Which of 13 crystals that contain nitrogen has a minimum direct gap of 1.72 eV, to within 0.10 eV? Each candidate is calculated in turn with PBE+D3(BJ) in Quantum ESPRESSO. Before these calculations, the structures had been relaxed using PBE. Known values of mean atomic mass for the candidates are as follows.

```
candidate          mean atomic mass (u)
AlGa2N3 (Cc)                         35
Al3BN4 (P-43m)                       18
MgGeN2 (R3m)                         31
AlB3N4 (R3m)                         14
AlB2N3 (Cmc2_1)                      15
GaAlN2 (R3m)                         31
GaN (zinc blende)                    42
Al2BN3 (Immm)                        18
Al5P4N (Imm2)                        27
Ge3N4 (Fd-3m)                        39
AgNO3 (R3m)                          34
CsLaNF (R3m)                         76
Li3NO4 (Pnma)                        12
```

In earlier results for crystals that contain nitrogen, those with a higher mean atomic mass have mostly had a smaller minimum direct gap. This trend, which holds for crystals that contain nitrogen, is used to guide the choice.

The search starts with Al3BN4, which gives 3.36 eV.

Since this lies above the target, the next candidate is AlGa2N3, with a higher mean atomic mass of 35 u. It gives 2.32 eV.

Drawing a straight line through the two latest results gives a mean atomic mass of about 45 u. GaN, with 42 u, is the nearest of those remaining and gives 1.56 eV.

A straight line through the last two results puts the target at a mean atomic mass of about 41 u. Of the candidates left, Ge3N4 comes nearest (39 u), and it gives 1.92 eV.

The search ended without a match. Going by the results so far and the rule that guided the search, the wanted crystal should have a mean atomic mass between 39 u and 42 u, but none of the untried candidates falls within that range. The closest result was that of GaN, at 1.56 eV.